Adjusting the share of Ru replaced by Al until ScRu (CsCl type) has the wanted volume per atom

You want to know what share of Ru replaced by Al brings the volume per atom of ScRu (CsCl type) to 16.49 Å³, give or take 0.10 Å³. I find out with PBEsol in the unnamed code. I can run the calculations at 0, 25, 50, 75 and 100 % and at no other settings.

At 50 %, the first run comes out at 17.21 Å³.

Too high so far, and one point does not show which way to move. A second run at 0 % gives 15.88 Å³.

From the last two runs, a linear estimate gives about 23 %. The nearest available setting is 25 %, and there I get 16.52 Å³.

That result is close enough to 16.49 Å³, and the search ends after three runs.